The aim is to find which of 11 crystals of space group Pmmm that contain silicon has a Fermi velocity of 5.7 ×10⁵ m/s within 0.1 ×10⁵ m/s. Calculations with PBEsol in VASP 6.6.1 treat the candidates one after the other.

All candidates come with a known mean atomic mass, given in the following table.

```
candidate  mean atomic mass (u)
HfTaSi2                     104
V2SiGe                       51
Ti2CdSi                      59
HfPtSi2                     107
ZrHfSiGe                     93
ZrTaSiGe                     93
VCoSi2                       42
ZrWSi2                       83
ZrVSi2                       50
HfNbSi2                      82
ZrMoSiGe                     72
```

Among crystals of space group Pmmm that contain silicon, earlier results indicate that the mean atomic mass and the Fermi velocity mostly rise together, with a higher mean atomic mass pointing to a higher Fermi velocity. This guides the search. The first candidate is Ti2CdSi, whose Fermi velocity comes out at 2.4 ×10⁵ m/s. Since the result is too low, the next candidate has a higher mean atomic mass. HfPtSi2 (107 u) gives 5.7 ×10⁵ m/s. The crystal thus meets the target of 5.7 ×10⁵ m/s, and no further candidate is needed.